## Tuning the volume per atom of GaInN2 (P3m1) by strain along [1-100] under uniaxial stress

For GaInN2 (P3m1), we seek the strain along [1-100] under uniaxial stress giving a volume per atom of 14.06 Å³, with a tolerance of 0.02 Å³, from PBE calculations carried out in VASP. Calculations are available only at -2.4, -1.2, 0, +1.2 and +2.4 %.

The first run, at 0 %, gives 13.91 Å³.

It is known that stretching a crystal usually gives it more volume. As the result was too low, the search moved to +2.4 % and obtained 14.07 Å³. This value falls within the tolerance, and no further runs are needed.